Which of the 8 crystals that contain bromine has a band gap within 0.1 eV of 4.1 eV? I calculated the candidates in turn with PBEsol+DMFT, using w2dynamics 1.1.5 on the bands of Quantum ESPRESSO 7.5. These values refer to structures relaxed beforehand with r2SCAN. DMFT describes the paramagnet at 600 K.

Each candidate's mean atomic mass, which was available beforehand, is given below.

```json
[
  {"candidate": "Ba2Fe2Se2Br2O", "structure": "I4/mmm", "mean atomic mass (u)": 80.0},
  {"candidate": "TiZnBr6", "structure": "R-3", "mean atomic mass (u)": 74.1},
  {"candidate": "SrNiBr6", "structure": "R-3m", "mean atomic mass (u)": 78.2},
  {"candidate": "CrBr2", "structure": "rutile", "mean atomic mass (u)": 70.6},
  {"candidate": "CaFeBrO2", "structure": "C2/m", "mean atomic mass (u)": 41.6},
  {"candidate": "Ca2Fe2BrClO4", "structure": "Cm", "mean atomic mass (u)": 37.1},
  {"candidate": "HfTiBr6", "structure": "Fm-3m", "mean atomic mass (u)": 88.2},
  {"candidate": "TiSnBr6", "structure": "Fm-3m", "mean atomic mass (u)": 80.8}
]
```

The choice of the next candidate is guided by earlier results for crystals that contain bromine, in which a higher mean atomic mass mostly coincided with a smaller band gap.

For the first candidate, Ba2Fe2Se2Br2O, the band gap comes out as 1.6 eV. Since the result is below the target, I chose a crystal with a lower mean atomic mass, namely CaFeBrO2 (41.6 u), which gave 4.1 eV. This crystal is accordingly the one that was being looked for, and no further candidates need to be examined.